### Screening crystals that contain germanium for a target longitudinal speed of sound

The question is which of 12 crystals that contain germanium has a longitudinal speed of sound of 3.3 km/s, within 0.1 km/s. The longitudinal speed of sound is calculated with SevenNet-0+D3(BJ) in SevenNet 0.13.0, one candidate at a time.

Here are the mean nearest-neighbour distances of the candidates, taken from calculations done before:

| candidate | structure | mean nearest-neighbour distance (Å) |
|---|---|---|
| Cs2GePbCl6 | Fm-3m | 2.90 |
| ZrHfGe2O8 | C222 | 1.94 |
| ZrHfGe2O8 | I-4 | 1.85 |
| Ge4SN4O | Cm | 1.85 |
| SiGeSn2O8 | Pmmm | 1.91 |
| In2SiGeO7 | Cm | 1.77 |
| Sr2CaGa3Ge3H3 | R3 | 2.12 |
| Ga4GeSb2Te | Fmm2 | 2.54 |
| ZnCdSiGeO6 | R3 | 1.88 |
| In4SiGe3O14 | R-3m | 1.93 |
| HfPdGe | half-Heusler | 2.63 |
| Li2SiGeO5 | Cc | 1.72 |

What helps in picking candidates is that, for crystals that contain germanium, earlier results mostly pair a larger mean nearest-neighbour distance with a lower longitudinal speed of sound.

Starting with SiGeSn2O8, the result is 7.6 km/s. The result is above the target, so I moved to a crystal with a larger mean nearest-neighbour distance, namely Cs2GePbCl6 (2.90 Å). That gives 3.2 km/s. So this crystal is the one, found after two runs.